The goal is the pressure that brings the minimum optical phonon frequency of Zr3PbO4F6 (Fm-3m) to 69 cm⁻¹, with a tolerance of 1 cm⁻¹. The runs use PET-OMAD-S in UPET. The available runs cover 0, 4, 8, 12 and 16 GPa and no other settings.

Starting at 0 GPa, the calculation gives 54 cm⁻¹. The opening run at the extreme setting falls short of the target. This leaves settings on one side only, and 8 GPa comes next, with a result of 65 cm⁻¹.

A straight line through the last two runs reaches the target at about 10.9 GPa. The nearest available setting is 12 GPa, which gives 69 cm⁻¹. The result matches the target of 69 cm⁻¹ within the tolerance, and the search stops after three runs.